The task is to find the biaxial strain in the (110) plane that brings the volume per atom of Co2PdPt (P4mm) to 12.91 Å³ within 0.02 Å³. I use EAM in LAMMPS 22 Jul 2025 for each run. I can only carry out calculations at -3.6, -2.4, -1.2 and 0 % and at no other setting.

My first calculation is at -3.6 %, and the result is 12.65 Å³.

-2.4 % is the next setting I try, because the value is too low and stretching a crystal usually gives it more volume. It yields 12.78 Å³.

The straight line through the last two runs crosses the target at about -1.2 %. I therefore calculate at -1.2 %, the nearest setting, which yields 12.90 Å³.

The result lies within the tolerance, and I end the search.